Which of 10 crystals of four elements has a formation energy of -1.3433 eV/atom, within 0.1000 eV/atom? We calculate the formation energy for one candidate at a time, with PBE in GPAW. Each candidate's mean atomic mass is already available:

| candidate | structure | mean atomic mass (u) |
|---|---|---|
| Ti2TaNbCo8 | P3m1 | 70.09 |
| AlInSbP | R3m | 73.63 |
| Ba2TiSnO6 | Pmm2 | 53.72 |
| GaCuAg5Sn | Pmm2 | 98.92 |
| HfTiTa2N4 | Pmm2 | 80.54 |
| HfTa2NiO8 | P2 | 60.59 |
| CoCu2SnSe4 | C2 | 77.58 |
| Mg4AuBi2Sb3 | Pm | 107.74 |
| TiTaV2O8 | Pm | 38.22 |
| TiSnPb2O6 | Amm2 | 67.70 |

We can use a trend from earlier results: in crystals of four elements, a higher mean atomic mass usually comes with a higher formation energy. Starting with TiTaV2O8, we get a formation energy of -2.6127 eV/atom. Too low. We pick a crystal with a higher mean atomic mass, HfTa2NiO8 (60.59 u), and get -2.6069 eV/atom. The result is below the target, so we move to a higher mean atomic mass. The crystal HfTiTa2N4, at 80.54 u, gives -1.3427 eV/atom. So this is the crystal we wanted, found after three runs.